# Screening crystals that contain thallium for a specified band gap

This entry documents a search among 11 crystals that contain thallium for a band gap of 1.14 eV (tolerance 0.08 eV), evaluating candidates individually with PBEsol in GPAW.

For reference, the formation energies of the candidates, taken from earlier calculations, are as follows.

```
candidate       structure  formation energy (eV/atom)
RbGa4Tl3Te4Se4       C222                     -0.5094
NbTl3Se2S2           Fmm2                     -0.5653
Zr2InTlO6            Amm2                     -2.3020
InTlBrCl             P4mm                     -0.8174
InTlAu2S4          P222_1                     -0.1639
BaTlSiH              P3m1                     -0.2678
GaTlSe2            I4/mcm                     -0.5323
LaTa2TlO7          P4/mmm                     -2.7623
LiTlGe             P6_3mc                     -0.0762
ZnTl3                Imm2                      0.1231
CsTiTlBr6            P3m1                     -1.4245
```

The choice of candidate is guided by earlier results for crystals that contain thallium: where the formation energy is higher, the band gap is mostly smaller. The search starts with LiTlGe, which gives 0.00 eV. Since the result is below target, CsTiTlBr6 is chosen for its lower formation energy of -1.4245 eV/atom. It gives 1.49 eV. The straight line through the two most recent results reaches the target at a formation energy of about -1.1078 eV/atom. InTlBrCl, whose formation energy of -0.8174 eV/atom is nearest, yields 1.12 eV. As the result falls within the tolerance, this crystal is the one the search was for.